The task is to find, among 11 crystals of space group Imm2, one whose band gap is 1.2 eV to within 0.1 eV. Each candidate is calculated in turn with HSE06@PBE in GPAW 26.7.0. The crystal structures were relaxed beforehand with a different method, PBE. To guide the search we use the mean atomic mass, already known for each candidate and listed below.

| candidate | mean atomic mass (u) |
|---|---|
| Cd5Te2Se3 | 105.42 |
| Y2AlIn2N5 | 50.45 |
| Al5AsP4 | 33.37 |
| SnPb2Te2Se | 144.55 |
| TaNbN2 | 75.47 |
| CaHfAl2O6 | 36.85 |
| Al2GaSb3 | 81.49 |
| Cs2SnI4Br2 | 116.88 |
| BeCd2Se2S | 70.64 |
| AlB4Sb5 | 67.90 |
| Ag2IBr | 105.64 |

The search is guided by a trend seen in earlier results for crystals of space group Imm2, where a higher mean atomic mass mostly goes with a smaller band gap.

We begin with Ag2IBr, which gives 1.7 eV. The result is above the target, so the next candidate should have a higher mean atomic mass. We take Cs2SnI4Br2, whose mean atomic mass is 116.88 u, and get 1.2 eV. This crystal is the one we were looking for, since its result lies within the tolerance of the target.